The task here is to find the strain along [0001] under uniaxial stress that brings the density of ScNi6AsP3 (P-6m2) to 7.004 g/cm³, with a tolerance of 0.006 g/cm³. The answer comes from calculations with PET-OMAD-S using UPET. Calculations are available only at the following settings: -2.4, -1.2, 0, +1.2 and +2.4 %.

Our starting point is 0 %, which gives 7.068 g/cm³.
The value so far is too high. Since stretching a crystal usually lowers its density, the next setting should lie on the side this indicates, so we try +2.4 %. It gives 7.001 g/cm³.
This is within the tolerance of the target, so the search ends here.